Search among crystals of space group R32 that contain sulfur for a prescribed mean nearest-neighbour distance

Calculations with PBEsol in Quantum ESPRESSO 7.5 were performed for one candidate at a time, to identify which of 8 crystals of space group R32 that contain sulfur has a mean nearest-neighbour distance of 2.381 Å within 0.004 Å.

The candidates and their known values of mean atomic mass are given in the table below.

| candidate | mean atomic mass (u) |
|---|---|
| LaYAl2S6 | 47 |
| KLiNb2S6 | 42 |
| NaLiTa2S6 | 58 |
| CsLiNb2S6 | 52 |
| RbLiNb2S6 | 47 |
| SrAl2B2S7 | 32 |
| VAlS3 | 35 |
| NaLiNb2S6 | 41 |

Earlier results for crystals of space group R32 that contain sulfur show that those with a higher mean atomic mass mostly have a larger mean nearest-neighbour distance. This trend guided the choice of candidates.

For RbLiNb2S6, the first candidate, the calculated mean nearest-neighbour distance is 2.486 Å. Since the value exceeds the target, KLiNb2S6 was taken next because of its lower mean atomic mass of 42 u. The result is 2.471 Å. This is above the target, so a crystal with a lower mean atomic mass was chosen next: VAlS3, whose mean atomic mass is 35 u. It gives 2.378 Å. This crystal meets the criterion, and the search stops here.